**Finding the biaxial strain in the (001) plane that gives In2Cu2SeS3 (C2) a chosen mean nearest-neighbour distance**

At which biaxial strain in the (001) plane does the mean nearest-neighbour distance of In2Cu2SeS3 (C2) reach 2.340 Å, within 0.001 Å? Calculations with PBEsol in Quantum ESPRESSO answer this. Runs can be made at -1.5, -1, -0.5 and 0 % only.

The first run, at -1 %, gives 2.336 Å.

The result so far was too low. Since stretching a crystal usually moves its atoms apart, the next run used -0.5 %. It gave 2.340 Å. This is close enough to the target. The search took two runs in all.